A target bulk modulus among crystals of space group P2_1/c

The question is which of 15 crystals of space group P2_1/c has a bulk modulus of 41.02 GPa, within 5.00 GPa. The bulk modulus is calculated with MACE-MPA-0 in MACE, one candidate at a time.

Each candidate has a known volume per atom from previous calculations. The table shows these values.

| candidate | volume per atom (Å³) |
|---|---|
| Y2ZrCdO6 | 14.228 |
| La2LuYO6 | 15.063 |
| SrSc2ZrO6 | 15.171 |
| TaFeO4 | 11.508 |
| SiGeO4 | 8.867 |
| TiNbO4 | 11.557 |
| TaRuS4 | 16.807 |
| BaZrAl2O6 | 14.257 |
| La2ScInO6 | 13.962 |
| HfO2 | 11.754 |
| SiSnSe4 | 24.575 |
| CaLa2HfO6 | 14.679 |
| SrMgO4 | 12.540 |
| LuScAl2O6 | 11.213 |
| La2MgZrO6 | 13.632 |

Among crystals of space group P2_1/c, a larger volume per atom usually goes with a lower bulk modulus. The search uses this to pick the next candidate.

The first candidate is LuScAl2O6. Its bulk modulus comes out as 145.80 GPa.

The value exceeds the target. The search moves to a larger volume per atom. TaRuS4 has 16.807 Å³ and gives 144.57 GPa.

This lies above the target. Next is SiSnSe4, whose volume per atom is larger, at 24.575 Å³. Its result is 40.43 GPa.

The result is within the tolerance of the target. This crystal is the answer, found after three runs.